**Search among films that contain nitrogen for a given band gap**

Among 11 films that contain nitrogen, the workflow seeks one with a band gap within 0.07 eV of 2.33 eV, calculating the band gap with PBEsol in Quantum ESPRESSO for one candidate at a time. The table lists the mean nearest-neighbour distance for each candidate, taken from earlier calculations.

```
candidate       crystal structure    film  mean nearest-neighbour distance (Å)
BN(110)               zinc blende   7.6 Å                               1.5099
Sc2AlGaN4(110)             P4/mmm   4.3 Å                               2.0448
Hf4CN2(100)                 I-4m2   9.0 Å                               2.1936
WN(11-20)                wurtzite   4.3 Å                               1.9505
InAlN2(110)                 I-42d   8.3 Å                               1.9166
Y2Sc3N5(100)                 C2/m  19.0 Å                               2.2004
Ga3InN4(010)                   Cm   4.9 Å                               1.9075
ScGaN2(100)                Pmn2_1   5.0 Å                               1.9244
Ti2N(001)                I4_1/amd   4.4 Å                               2.0758
Ta2CN(11-20)                 P3m1   6.5 Å                               1.9937
Sc2AlN3(10-10)              P-3m1  10.7 Å                               2.0223
```

Earlier results for films that contain nitrogen indicate that those with a larger mean nearest-neighbour distance mostly have a smaller band gap, and the search uses this. Starting with Ga3InN4(010), the result is 0.88 eV. To raise the result, BN(110) is tried, with a smaller mean nearest-neighbour distance of 1.5099 Å. It gives 2.37 eV. With this crystal the target 2.33 eV is met, and the search ends after two runs.